Task: find the biaxial strain in the (0001) plane at which InSe (P-6m2) has a volume per atom of 28.74 Å³, within 0.04 Å³. The runs use PBE+D3(BJ) in VASP. We can run the calculation at -2.4, -1.6, -0.8 and 0 % only.

The calculation at 0 % comes first. It gives 29.32 Å³. The current value is too high. Physics tells us that stretching a crystal usually gives it more volume. This points to −1.6 %, which gives 28.74 Å³. This is within the tolerance. The search ends.